For SrAlGeH (P3m1), the biaxial strain in the (0001) plane is sought that gives a band gap of 1.655 eV to within 0.010 eV. Each setting is evaluated with GLLB-SC in GPAW 26.7.0. The calculations start from structures previously relaxed with PBEsol. Runs can be carried out at -1, 0, +1 and +2 %, and at no other settings.

The search begins at 0 %, where the result is 1.550 eV.

A second run at -1 % serves to find the direction, as the first value is too low. This run yields 1.654 eV.

Since the target of 1.655 eV is met within the tolerance, the search stops here.